# Searching among crystals that contain potassium for a wanted formation energy

Calculations with PBEsol in VASP 6.6.1 are used to identify which of 10 crystals that contain potassium reaches a formation energy of -0.41 eV/atom, within 0.08 eV/atom, by taking the candidates one at a time.

Before the search begins, it helps to recall the volume per atom of each candidate, which earlier calculations have already provided. These values are given in the following table.

```
candidate	volume per atom (Å³)
KSrHfBiO6 (P4/nmm)	14.177
KLiMnS2 (I-4m2)	20.783
KGdRu2O6 (P4/mmm)	11.669
K2H4BrCl5O2 (P1)	24.506
K5NaAu2O2 (I4/mmm)	26.431
K2PbO2 (Immm)	22.422
RbK2Nb3O9 (P3m1)	13.013
K4HgAs2 (R-3m)	37.302
K2MgTiO4 (Pmm2)	12.551
K4BeP2 (R-3m)	31.347
```

Among crystals that contain potassium, a larger volume per atom has mostly gone together with a higher formation energy in earlier results, and the search uses this to decide which candidate to try.

For the first candidate, RbK2Nb3O9, the formation energy is found to be -2.62 eV/atom. Because the last value is too low, the next candidate should have a larger volume per atom. K4BeP2, at 31.347 Å³, is chosen and yields -0.36 eV/atom. This is within the tolerance around the target of -0.41 eV/atom, so the crystal sought has been found.